Calculations with r2SCAN+D3(BJ) in the unnamed code are used to determine the number of layers at which InS (R-3m) has a band gap of 2.2 eV, within 0.1 eV. Because the runs were restricted to 1, 2, 3 and 4 layers, intermediate settings are not considered here.

The first run, at 2 layers, gives 1.7 eV.

Because the value falls short of the target and one run gives no direction, the next calculation is made at 1 layer, with the result 2.2 eV.

The result is close enough to the target value of 2.2 eV, so the search ends after two runs.